Which pressure gives Sr2HfTiO6 (P4/mmm) a band gap of 1.901 eV, within 0.007 eV? Runs with PBEsol in ABINIT 10.8.3 settle it. Calculations can be done at 0, 2.5, 5 and 10 GPa and at no other setting.

The first run, at 0 GPa, gives 1.827 eV. Starting at the extreme setting left a value that is too low. Every remaining setting lies on one side. The next run uses 2.5 GPa and gives 1.863 eV. A linear estimate from the last two runs puts the target near 5.1 GPa. The closest setting, 5 GPa, gives 1.898 eV. The result lies within the tolerance, so no further run is needed.